The aim was a bulk modulus of 134 GPa for YGaN2 (P3m1), within 1 GPa, by adjusting the biaxial strain in the (0001) plane. All runs were PBEsol calculations in Quantum ESPRESSO. Bear in mind that the only settings available for runs are -3, -2, -1 and 0 %.

A first calculation at 0 % came out at 130 GPa. The opening run took the setting at one limit of the range and fell short. Every remaining candidate therefore lay on one side, and -2 % came next, giving 139 GPa. Drawing a straight line through the last two results gives about -0.9 % for the target. The closest setting I could use was -1 %, and there the result was 134 GPa. That falls within the tolerance, so no further runs were needed.